Screening films that contain oxygen by ionisation energy

We look for an ionisation energy of 7.768 eV, within 0.200 eV, among 14 films that contain oxygen. The candidates are calculated one after the other with r2SCAN, run in the unnamed code.

Earlier calculations provide a useful starting point. The table lists the mean nearest-neighbour distance of every candidate.

```
candidate         crystal structure    film  mean nearest-neighbour distance (Å)
MgHfIn2O6(11-20)              P-3m1   5.2 Å                               2.0481
Nb2Cu3O8(010)                   P-1  14.4 Å                               1.8700
ScIn2Cu3O6(010)                C2/m   4.9 Å                               1.8744
Mg3Zn2O5(001)                  Immm  22.7 Å                               2.0793
MgTiO3(11-20)                   R3c   5.1 Å                               1.8526
LaClO(100)                   P4/nmm   6.2 Å                               2.5612
TiO2(100)                    P2_1/c   9.4 Å                               1.8635
ZnSnO3(001)                    C2/m  11.8 Å                               1.9447
SiO2(10-10)                  P3_121   7.2 Å                               1.5561
SiGeN2O(100)                   P2_1   9.5 Å                               1.6742
HfO2(001)                    rutile   9.7 Å                               1.9707
SiGeO4(100)                    Cmmm   9.2 Å                               1.7634
SrCa4O5(010)                   C2/m   3.4 Å                               2.1621
Bi2SeO6(110)                   Ccce   5.3 Å                               1.8633
```

We can make use of earlier results for films that contain oxygen. In those, the mean nearest-neighbour distance and the ionisation energy mostly move in opposite directions, so a larger mean nearest-neighbour distance points to a lower ionisation energy. The first candidate is Bi2SeO6(110), which gives 6.575 eV. The result falls short of the target. So we look for a smaller mean nearest-neighbour distance and take SiGeN2O(100), with 1.6742 Å. Its result is 6.970 eV. That is too low, so next we pick a crystal with a smaller mean nearest-neighbour distance: SiO2(10-10), at 1.5561 Å. It gives 7.644 eV. We are now within the tolerance, so this is the crystal the search was meant to find.